Selecting among crystals that contain germanium by density

We screened 12 crystals that contain germanium for a density of 2.69 g/cm³, within 0.30 g/cm³, by calculating one candidate at a time with PBEsol in the unnamed code. The mean atomic mass, already known for every candidate, is listed in the following table.

```
candidate	mean atomic mass (u)
IrGe4 (P3_121)	97
Si15Ge (F-43m)	31
Ge7Sn (Amm2)	78
NiGe3 (Cu3Au type)	69
Si3Ge (R-3m)	39
Si3Ge13 (Cm)	64
Ni7Ge4 (P-6m2)	64
Ca3GeO (Imma)	42
Pt2Ge (P-62m)	154
GeSe2 (P2_1/c)	77
Ni3Ge (P4mm)	62
GeF4 (I-43m)	30
```

Previous results on crystals that contain germanium showed the mean atomic mass and the density mostly rising together, those with a higher mean atomic mass having a higher density. This guided the search.

For Pt2Ge, calculated first, the density came out as 16.84 g/cm³.

This result was too high, so a crystal with a lower mean atomic mass was taken next: Si3Ge, with 39 u, gave 3.15 g/cm³.

A straight line through the last two results placed the target at a mean atomic mass of about 35 u. Of the remaining candidates, Si15Ge came closest, with 31 u, and gave 2.54 g/cm³.

The result met the target of 2.69 g/cm³ within the tolerance, and this crystal was taken as the one sought.